Among 13 crystals of three elements, a crystal with a product of resistivity and mean free path of 8.5 ×10⁻¹⁶ Ω m² within 0.3 ×10⁻¹⁶ Ω m² is sought. The product of resistivity and mean free path is calculated for one candidate at a time, with PBE in VASP. Listed below is the volume per atom of every candidate, as known from earlier calculations.

```
candidate  structure  volume per atom (Å³)
NiRhRu2         P3m1                  13.3
Co2NiPt       P4/mmm                  12.2
LaAl2Ga2       P-3m1                  23.2
TiNbRu2       P4/mmm                  15.2
Co2NiPd         Pmmm                  12.2
Al2CuAg         Imm2                  15.4
Co2NiIr         Pmm2                  12.0
NiCu2Pt         Pmm2                  12.7
TiAl2Cu         Imm2                  15.1
TiTaAl2       P4/mmm                  16.4
Al4CuIr         I422                  15.4
Co2NiIr         P3m1                  12.1
Ti2TaRu3      P4/mmm                  15.0
```

Earlier results for crystals of three elements show that those with a larger volume per atom mostly have a larger product of resistivity and mean free path. For crystals of three elements, this is used to guide the choice.

Calculation of the first candidate, TiTaAl2, yields 10.1 ×10⁻¹⁶ Ω m². A smaller volume per atom is sought because the last value is too high. The candidate Ti2TaRu3 (15.0 Å³) is taken and gives 13.5 ×10⁻¹⁶ Ω m². The result for Ti2TaRu3 moved away from the target, against the rule of thumb, so the volume per atom is not all that counts. The search is continued. With the result too high, Co2NiIr (Pmm2) is calculated next, as its volume per atom of 12.0 Å³ is smaller. The value obtained is 7.4 ×10⁻¹⁶ Ω m². From a straight line through the two most recent points, a volume per atom of about 12.5 Å³ is expected to meet the target. Among those left, NiCu2Pt (12.7 Å³) is nearest, and its result is 8.4 ×10⁻¹⁶ Ω m². This result is close enough to 8.5 ×10⁻¹⁶ Ω m², and the crystal is taken as the one sought. In total, four runs were made.